# A search over the biaxial strain in the (0001) plane for the in-plane stress of HfSn4Se10 (P-3m1)

This section determines the biaxial strain in the (0001) plane for which HfSn4Se10 (P-3m1) attains an in-plane stress of −0.7 GPa, to within 0.2 GPa, using SevenNet-l3i5+D3(BJ) calculations in SevenNet. Runs can be carried out only at -1.5, -0.75, +0.75 and +1.5 %, so the answer has to be found among these settings.

At −1.5 %, the first run gives a value of −1.7 GPa. So far the value is too low. Since more stretching needs more tensile stress, the next setting should lie on the side that corrects this, and +0.75 % was chosen. It gave 0.7 GPa. A linear estimate from the last two points puts the target at roughly −0.56 %. The next run is therefore made at −0.75 %, the nearest available setting, and gives −0.8 GPa. This is within the tolerance, and the search ends here after three runs.